The task: find the pressure at which the lattice parameter a of ZnGeO3 (R-3) comes to 4.965 Å, within 0.002 Å. The runs use PET-OMAD-S in UPET. Only a limited set of settings is available. It consists of 0, 1.5, 3 and 4.5 GPa.

At 0 GPa, the first run gives 4.982 Å. We know that pressure usually shortens the lattice parameters. The current value is too high. This points to 3 GPa as the next setting. The result is 4.961 Å. One side of the target is at 0 GPa, the other at 3 GPa. The run at 1.5 GPa, between them, gives 4.971 Å. No setting meets the tolerance. The target of 4.965 Å lies between the results for 1.5 GPa and 3 GPa, which are neighbours. Neither is close enough. The closest is 3 GPa, with 4.961 Å. A straight line between the two results reaches the target at about 2.4 GPa.